**Biaxial strain in the (001) plane as a control on the volume per atom of MgAl3 (Cmmm)**

Goal: a volume per atom of 17.0 Å³ for MgAl3 (Cmmm), within 0.1 Å³, by choice of biaxial strain in the (001) plane. The runs are done with PBE+D4 in CP2K 2026.2. Only the settings -3, -1.5, 0, +1.5 and +3 % are available for runs.

We start at 0 % and obtain 17.3 Å³.

So far the result is too high. We know that stretching a crystal usually gives it more volume. This points to -3 % as the next setting, which gives 16.7 Å³.

The linear estimate from the last two runs is about -1.5 %. We use the closest setting, -1.5 %, and get 17.0 Å³.

This falls within the tolerance. The search is complete after three runs.

For reference, the runs described so far appear below in the order they were made.

```
strain (%)  volume per atom (Å³)
0                           17.3
-3                          16.7
-1.5                        17.0
```